In this exercise we look among 9 crystals of space group Cm for one with a mean nearest-neighbour distance of 2.6023 Å, within 0.0300 Å. The mean nearest-neighbour distance is calculated for one candidate at a time with r2SCAN in VASP 6.6.1.

The mean atomic mass of every candidate is known in advance and is given in the following table.

\begin{tabular}{lr}
\hline
candidate & mean atomic mass (u) \\
\hline
AlGa2Sb3 & 88.6 \\
Bi3SbTe3Se3 & 136.8 \\
ScAl2GaSb4 & 82.0 \\
Cd4HgTe2Se3 & 114.2 \\
Mg2ZnCd5O8 & 50.3 \\
B6AsP5 & 24.6 \\
HfGeSn2N4 & 68.1 \\
Zn3HgTe3Se & 107.3 \\
Sc2Al3BN6 & 22.1 \\
\hline
\end{tabular}

We can guide the search with a trend seen in earlier results for crystals of space group Cm: where the mean atomic mass is higher, the mean nearest-neighbour distance is mostly larger as well.

The first candidate is Cd4HgTe2Se3, and the calculation gives 2.6980 Å. Since we are above the target, the next candidate should have a lower mean atomic mass. We choose Zn3HgTe3Se, whose mean atomic mass is 107.3 u, and get 2.5928 Å. This is the crystal we wanted, found after two runs.